We want to know at which pressure the Fermi velocity of Sn (Pm-3m) comes to 13.774 ×10⁵ m/s, give or take 0.030 ×10⁵ m/s. The calculations were done with PBEsol in Quantum ESPRESSO. Keep in mind that we can run it at 0, 2, 4 and 8 GPa, and at no other setting.

I started at 0 GPa, which gave 13.386 ×10⁵ m/s. The first run was at one end of the available settings, and its result came out too low. That leaves only the settings on one side, so the next run used 4 GPa, which gives 13.760 ×10⁵ m/s. That meets the target within the tolerance, so there was no need to go further. In all, the search used two runs.